**Debye temperature across crystals that contain molybdenum and the search for a target value**

The task is to pick out, from 15 crystals that contain molybdenum, a crystal whose Debye temperature is 216.25 K within 20.00 K. Each candidate is calculated in turn with LDA, using the unnamed plane-wave code.

From earlier calculations, the volume per atom of each candidate is already known. Here they are:

| candidate | volume per atom (Å³) |
|---|---|
| ReMoO6 (P4/mnc) | 13.100 |
| W3Mo5N8 (Pmm2) | 9.707 |
| CaMoO4 (I4_1/a) | 12.154 |
| MoPb2 (P6_222) | 21.020 |
| WMo (Cmme) | 15.249 |
| MnMo (CsCl type) | 12.605 |
| InMo3S3 (P6_3/m) | 18.456 |
| MoO3 (ReO3 type) | 13.335 |
| WMo (CsCl type) | 15.243 |
| AlOs2Mo (Heusler) | 13.909 |
| ReMoO6 (P4/mmm) | 13.105 |
| AlRu2Mo (Heusler) | 13.608 |
| Nb2PtIrMo4 (Pm) | 15.423 |
| Ca2WMoO8 (I-4) | 12.168 |
| Nb2MoN3 (Cmcm) | 10.055 |

The choice was guided by earlier results for crystals that contain molybdenum, where those with a larger volume per atom mostly had a lower Debye temperature. First came ReMoO6 (P4/mnc). Its Debye temperature came out at 622.81 K. The result lies above the target. The next candidate was MoPb2, with a larger volume per atom of 21.020 Å³, and it gave 229.37 K. Since that is close enough to 216.25 K, this crystal is the one the search was meant to find, and the search ends after two runs.